Searching crystals of four elements for a wanted formation energy

Using PBE in the unnamed code, we calculate the formation energy of 17 crystals of four elements one by one until we find a formation energy of -2.871 eV/atom within 0.100 eV/atom.

The volume per atom of every candidate is already known from previous calculations. The values are collected here:

```
candidate   structure  volume per atom (Å³)
Sn2Pb2N3F3       Pmmm                15.286
InGaZnO4          R3m                12.128
TiNbV2O8         C2/m                10.764
Cs2RbGe3I9      P-3m1                42.893
AgAuPdSn         R-3m                18.432
Ba3HfTi2O9       P4mm                13.731
Mn3Cu3AsP2      P-62m                13.264
CrAlFeSb         P2_1                15.361
LaScAl2O6         R32                10.524
Zn4Cd4SeS7       P3m1                23.470
CdSnPb4Te6      P-3m1                33.804
ZrTi2VO8         C222                12.216
Sc2Al3GaN6       C2/m                 9.701
GdTaP2Cl2        R-3m                22.033
Y2TaNO8            Cm                12.776
AlInCuO4          R3m                11.510
ZrHf2SnO8       I-42m                11.587
```

Earlier results for crystals of four elements show that those with a larger volume per atom mostly have a higher formation energy. We use this to decide which candidate to try next.

1. The first candidate is GdTaP2Cl2, and its formation energy comes out as -0.618 eV/atom.
2. The value exceeds the target, so LaScAl2O6, with a smaller volume per atom of 10.524 Å³, comes next and gives -3.161 eV/atom.
3. The linear estimate through the last two points is a volume per atom of about 11.836 Å³. We calculate ZrHf2SnO8, whose volume per atom of 11.587 Å³ is closest, and get -2.923 eV/atom.

The search ends here, since this is the crystal we wanted.